Screening crystals that contain strontium by effective hole mass

Task: among 10 crystals that contain strontium, find one with an effective hole mass of 0.56 mₑ, within 0.04 mₑ. Each candidate is calculated separately with AM05 in SIESTA 5.4.2.

Earlier calculations give the minimum direct gap of each candidate, listed in the table below.

```
candidate	minimum direct gap (eV)
SrScCuS3 (Cmcm)	1.1
BaSr2Hf3O9 (P4/mmm)	3.8
BaSr2Zr3O9 (P4/mmm)	3.4
SrCu2S2 (I4/mmm)	1.0
BaSrH4 (P4/mmm)	1.0
SrTe (rock salt)	2.8
BaSr2Zr3O9 (P-3m1)	3.4
Sr2SeSO2 (R3m)	0.5
BaSr2Hf3O9 (P-3m1)	3.8
Ba3SrTa2O9 (P-3m1)	3.5
```

For crystals that contain strontium, the minimum direct gap and the effective hole mass mostly rise together in earlier results, with a larger minimum direct gap going with a larger effective hole mass. The choice below follows this.

We start with BaSr2Hf3O9 (P4/mmm). Its effective hole mass comes out as 1.27 mₑ. With the value above the target, SrScCuS3 is chosen for its smaller minimum direct gap of 1.1 eV. It yields 0.54 mₑ. That is within the tolerance, so this crystal is the answer, found after two runs.